The question here is at which pressure the mean nearest-neighbour distance of Ga2InAs3 (Imm2) reaches 2.4811 Å, within 0.0010 Å. I answer it with calculations using PBEsol in GPAW. Runs are possible only at the following settings: 0, 0.5, 1, 1.5 and 2 GPa.

Starting at 0 GPa, the calculation gives 2.4869 Å. The value so far is too high. Since pressure usually brings the atoms closer together, the next run moves to 0.5 GPa, which gives 2.4807 Å. That is close enough to the target of 2.4811 Å, and the search stops after two runs.